Target: a density of 5.837 g/cm³ for Zn5CdO6 (Cm), with a tolerance of 0.006 g/cm³. We vary the biaxial strain in the (100) plane and calculate each case with PET-MAD-S 1.6 in UPET 0.3.1. Any run has to use one of 0, +0.8, +1.6 and +2.4 %. Settings in between are not available.

The first run, at 0 %, gives 5.951 g/cm³. The current value is too high, and stretching a crystal usually lowers its density. So the next run uses +0.8 %. The result is 5.912 g/cm³.

The linear estimate from the last two runs is about +2.34 %. The nearest setting we can use is +2.4 %: 5.837 g/cm³. That is inside the tolerance. No further runs are needed.